The task was to find, by calculation with GFN1-xTB in tblite, the pressure at which Ti (bcc) has a volume per atom of 17.407 Å³ within 0.040 Å³. Keep in mind that we can run it at 0, 1.5, 3 and 6 GPa, and at no other setting.

The first run was at 0 GPa, with a result of 17.794 Å³.

Up to now the value is too high. It is known that pressure lowers the volume per atom. Following that, the search moves on to 3 GPa, where the result is 17.421 Å³.

That meets the target within the tolerance, so there was no need to go further. In all, the search used two runs.